Choosing the biaxial strain in the (10-10) plane for Si4GeSnC4 (P3m1) to reach a set in-plane stress

Which biaxial strain in the (10-10) plane gives Si4GeSnC4 (P3m1) an in-plane stress of 3.4 GPa, within 0.6 GPa? To find out, we ran PBEsol calculations in GPAW 26.7.0 at several settings. The calculations are restricted to the following settings: -2, -1, +1 and +2 %.

A first calculation at -1 % gives a value of -3.2 GPa. With the value too low, the choice of the next setting follows from the fact that more stretching needs more tensile stress. Accordingly, +1 % is tried next, and it yields 3.2 GPa. The search is therefore complete after two runs.